# Matching a wanted bulk modulus among crystals that contain lead

This section looks for one among 14 crystals that contain lead with a bulk modulus of 40.0 GPa, within 4.0 GPa. Candidates are calculated one at a time with WC in SIESTA 5.4.2.

The following table collects known values. It lists the formation energy of each candidate, as found in earlier calculations.

| candidate | formation energy (eV/atom) |
|---|---|
| Sr2TiPbO6 (Fm-3m) | -2.61 |
| LaSn2Pb (P4/mmm) | -0.58 |
| Ba2TiPbO6 (Fm-3m) | -2.67 |
| Li2PbO2 (C2/c) | -1.49 |
| In3Pb (Cmmm) | 0.00 |
| Sr3PbO (Pm-3m) | -1.67 |
| LaSnPb2 (P4/mmm) | -0.52 |
| CaPbF4 (R-3m) | -3.37 |
| Pb2SeS (R-3m) | -0.62 |
| SrCa2PbO (P4/mmm) | -1.69 |
| SnPb3Te4 (Pm-3m) | -0.37 |
| KPb3 (R-3m) | -0.13 |
| Cd2PbSe2S (P-3m1) | -0.57 |
| BaPbF6 (R-3m) | -2.77 |

The choice is guided by earlier results. For crystals that contain lead, those with a higher formation energy mostly show a lower bulk modulus.

1. CaPbF4 is the first candidate. Its bulk modulus is 86.4 GPa.
2. Since this is too high, SrCa2PbO is chosen next. Its formation energy, -1.69 eV/atom, is higher. It gives 54.9 GPa.
3. A straight line through the last two results puts the target at a formation energy of about -0.90 eV/atom. Of the candidates left, Pb2SeS comes nearest, at -0.62 eV/atom. It gives 60.7 GPa.
4. The result for Pb2SeS moved away from the target. This goes against the rule of thumb. So the formation energy is not all that counts. The search goes on. To bring the value down to the target, we chose a crystal with a higher formation energy, namely In3Pb at 0.00 eV/atom. The result is 41.9 GPa.

That matches the target. No further crystal needs to be checked.